### A search of crystals that contain lithium for a given maximum zone-centre phonon frequency without LO shift

The task is to find, among 12 crystals that contain lithium, one with a maximum zone-centre phonon frequency without LO shift of 787.89 cm⁻¹, within 20.00 cm⁻¹. Candidates are calculated one by one with PET-OMat-S in UPET. The mean nearest-neighbour distance of every candidate has been calculated before. These values appear in the table.

<table>
<tr><th>candidate</th><th>structure</th><th>mean nearest-neighbour distance (Å)</th></tr>
<tr><td>LiInCo4Se8</td><td>F-43m</td><td>2.430</td></tr>
<tr><td>LiCu2</td><td>P6/mmm</td><td>2.445</td></tr>
<tr><td>Li3PdRu3O8</td><td>R-3m</td><td>2.082</td></tr>
<tr><td>Li3SbTe4</td><td>Pm-3m</td><td>2.990</td></tr>
<tr><td>Li6Si2B</td><td>P-62m</td><td>2.459</td></tr>
<tr><td>Li2TaZnO4</td><td>P-6m2</td><td>1.963</td></tr>
<tr><td>Li2SiN2</td><td>I4/mmm</td><td>1.797</td></tr>
<tr><td>Li2Mg4NiPt</td><td>R-3m</td><td>2.743</td></tr>
<tr><td>Li2Cr3SeO8</td><td>R-3m</td><td>1.971</td></tr>
<tr><td>Li2CrGeS6</td><td>R3</td><td>2.281</td></tr>
<tr><td>LiGa2Sn</td><td>Heusler</td><td>3.013</td></tr>
<tr><td>Li4ScNbN4</td><td>P2/m</td><td>2.050</td></tr>
</table>

Earlier results for crystals that contain lithium show that a larger mean nearest-neighbour distance mostly goes with a lower maximum zone-centre phonon frequency without LO shift. This guides the choice among these candidates.

The search begins with Li2CrGeS6. The result is 356.34 cm⁻¹. Below target. We move to a smaller mean nearest-neighbour distance and calculate Li2SiN2, at 1.797 Å. This gives 1235.93 cm⁻¹. A straight line through the two latest results hits the target at a mean nearest-neighbour distance of roughly 2.044 Å. The best match left is Li4ScNbN4 with 2.050 Å. Its value is 655.52 cm⁻¹. Drawing a straight line through the last two points gives a mean nearest-neighbour distance near 1.992 Å. Li2Cr3SeO8, at 1.971 Å, is the nearest remaining choice. It yields 587.58 cm⁻¹. Li2Cr3SeO8 does not follow the rule of thumb. Its result lies further from the target. The mean nearest-neighbour distance is clearly not the only factor, and the search goes on. Since the result is too low, the next choice is Li2TaZnO4, with a smaller mean nearest-neighbour distance of 1.963 Å. The calculation gives 776.66 cm⁻¹. The result matches the target within the tolerance. The search ends with this crystal after five runs.